The question for NbMo3C2N2 (Pm) is at which biaxial strain in the (010) plane its volume per atom reaches 10.079 Å³, within 0.020 Å³. We are answering it with LDA calculations in VASP 6.6.1. The available settings are -2.4, -1.6, -0.8 and 0 %, and nothing in between can be run.

First up is the run at 0 %, which gives 10.119 Å³.

So far the result is too high. Since stretching a crystal usually gives it more volume, we moved to -0.8 % next, and that gave 10.012 Å³. This search finds no suitable setting. The results for -0.8 % and 0 %, which are neighbours, enclose 10.079 Å³ without either falling inside the tolerance. 0 % gets closest, with 10.119 Å³, and a linear interpolation suggests about -0.30 % would be needed.